The pressure at which ZnS (zinc blende) reaches the wanted density

For ZnS (zinc blende), we want a density of 4.312 g/cm³ (within 0.010 g/cm³) and ask which pressure gives it. Calculations with Stillinger-Weber in LAMMPS were used to find out. Only the settings 0, 3, 6 and 9 GPa were possible for the runs.

We started at 0 GPa and got 4.097 g/cm³. Since pressure raises the density and our value was too low, it made sense to try 3 GPa next. That run gave 4.224 g/cm³.

A linear estimate based on the last two runs gives about 5.1 GPa. We ran 6 GPa, as close to that as possible, and obtained 4.312 g/cm³. This is close enough to 4.312 g/cm³, and we are done after three runs.